# Finding a target bulk modulus among crystals of three elements

This part of the data set asks which of 11 crystals of three elements has a bulk modulus of 157.21 GPa, within 6.00 GPa. The bulk modulus is calculated for one candidate at a time with PET-OMat-S in UPET. Listed below is the mean nearest-neighbour distance for each candidate, known from calculations carried out earlier.

```
candidate	mean nearest-neighbour distance (Å)
BaCa2S3 (P-3m1)	2.9468
In4CuAu (P4/mmm)	2.7988
Hf6C5N (C2/m)	2.3100
TaSi6C7 (R3m)	1.9137
ZnBeS2 (P-4m2)	2.1942
Mn3Co3Pt2 (P4mm)	2.5532
KNiF3 (cubic perovskite)	2.2025
Mn4Sb3As (P-6m2)	2.6576
CoNi3Si2 (P-3m1)	2.3301
ZnIn2S4 (spinel)	2.4722
CdSnP2 (P3m1)	2.5367
```

Within crystals of three elements, previous results show an opposite trend between the two properties: as the mean nearest-neighbour distance increases, the bulk modulus mostly decreases. The next candidate is chosen with this in mind. The search starts with BaCa2S3, whose bulk modulus turns out to be 50.44 GPa. That is below the target. The next candidate therefore has a smaller mean nearest-neighbour distance: CdSnP2, at 2.5367 Å, which gives 50.67 GPa. To bring the result up, the search picks a crystal with a smaller mean nearest-neighbour distance: ZnBeS2 (2.1942 Å). It gives 79.82 GPa. The last result is too low, so a crystal with a smaller mean nearest-neighbour distance is next: TaSi6C7, whose mean nearest-neighbour distance is 1.9137 Å. It gives 203.37 GPa. The search ends here without a match. Judging by the results so far and by the rule that guided the search, the wanted crystal should have a mean nearest-neighbour distance between 1.9137 Å and 2.1942 Å, but none of the untried candidates lies in that range. The closest result was that of TaSi6C7, at 203.37 GPa.